One of 16 crystals of two elements with a density of 5.722 g/cm³, within a tolerance of 0.200 g/cm³, is sought. The candidates are calculated in turn with PBE+D4, using VASP. Values of the mean atomic mass, known beforehand for every candidate, are collected in the following table.

```
candidate,mean atomic mass (u)
GaSb (zinc blende),95.7
InP (zinc blende),72.9
HgSe (zinc blende),139.8
Sb2Te3 (Pnma),125.3
HgS (P3_221),116.3
AlSb (NiAs type),74.4
CdS (WC type),72.2
ZnSe (wurtzite),72.2
ZnSe (zinc blende),72.2
AgI (P4/nmm),117.4
HgSe (P3_221),139.8
CaS (rock salt),36.1
CuCl2 (fluorite),44.8
MgAg (CsCl type),66.1
NaBr (rock salt),51.4
AlSb (wurtzite),74.4
```

The selection makes use of the observation, from earlier results for crystals of two elements, that a higher mean atomic mass is mostly accompanied by a higher density. The first candidate is HgS, for which a density of 8.104 g/cm³ is obtained. To lower the result, a crystal with a lower mean atomic mass is required, and CdS, with 72.2 u, is selected. It gives 5.808 g/cm³. With this, the crystal that was sought has been found.